This search aims to find which of 11 crystals that contain indium reaches a formation energy of -1.7129 eV/atom, to within 0.0900 eV/atom. The calculations use SevenNet-0+D3(BJ) in SevenNet, one crystal after another.

Previous calculations supply the starting point here, namely the mean nearest-neighbour distance of each candidate:

| candidate | structure | mean nearest-neighbour distance (Å) |
|---|---|---|
| InSe | R3m | 2.663 |
| NbInO4 | P2/c | 1.974 |
| Y6ScInN8 | R-3m | 2.388 |
| ScIn3O6 | R3 | 2.116 |
| Y2ScInN4 | R3m | 2.342 |
| Sr2TaInO6 | P4/mmm | 2.155 |
| LaInO3 | cubic perovskite | 2.247 |
| AlGaIn2Sb4 | R3m | 2.721 |
| Al2GaInO6 | R3 | 1.914 |
| Ga2InN3 | Immm | 2.130 |
| YSc4InN6 | Cm | 2.235 |

Among crystals that contain indium, the mean nearest-neighbour distance and the formation energy tend to rise together in earlier results, so a larger mean nearest-neighbour distance points to a higher formation energy. This helps decide where to look.

The first candidate is Sr2TaInO6, and its formation energy comes out at -2.7182 eV/atom.

That is too low, so the next candidate should have a larger mean nearest-neighbour distance: Y6ScInN8, with 2.388 Å. It gives -1.6380 eV/atom.

This result is close enough to the target of -1.7129 eV/atom, which makes this crystal the one sought.